Suppose we need AlFeBi2O6 (R3) with a band gap of 0.77 eV, within 0.01 eV. Which strain along [0001] under uniaxial stress achieves this? Calculations with PBEsol in VASP 6.6.1 will tell. Calculations are available only at the following settings: -3, -1.5, 0, +1.5 and +3 %.

To start, we try +1.5 %, which gives 0.80 eV. Because the result is too high and one run gives no direction, we add a run at −1.5 %, which yields 0.71 eV.

Drawing a straight line through the last two points gives an estimate of about +0.5 %. We run the nearest setting, 0 %, and get 0.77 eV. Since this result is within the tolerance of the target, no further run is needed.